Finding the share of N replaced by C that gives ZrN (rock salt) the density we want

This example shows how to search for the share of N replaced by C that brings the density of ZrN (rock salt) to 6.75 g/cm³, within 0.03 g/cm³. Each run is a PET-OMAD-S calculation in UPET. We are limited to a fixed set of settings here, namely 0, 12.5, 50, 87.5 and 100 %, so no other values can be chosen.

The first run, at 12.5 %, gives 7.33 g/cm³.
Since the result is too high and one point tells us nothing about the direction, we add a run at 50 %. This gives 7.08 g/cm³.
If we draw a straight line through the last two results, it meets the target at roughly 100 %. We therefore run at 100 %, the closest available setting, and get 6.74 g/cm³.
This is within the tolerance, so the search ends here.